### Finding the biaxial strain in the (0001) plane that gives LaYAl2O6 (R32) the wanted volume per atom

Question: which biaxial strain in the (0001) plane brings the volume per atom of LaYAl2O6 (R32) to 10.46 Å³, within 0.02 Å³? We use MACE-MPA-0+D3(BJ) calculations in MACE 0.3.16 to find out. The available settings are -2.4, -1.6, -0.8 and 0 %. No other values can be used.

The first run is at -2.4 %. It gives 10.22 Å³.
The current value is too low. Because stretching a crystal usually gives it more volume, the next setting is -1.6 %. This run gives 10.34 Å³.
A straight line through the last two points crosses the target near -0.80 %. The closest setting we can run is -0.8 %. It gives 10.47 Å³.
This lies within the tolerance. The search took three runs.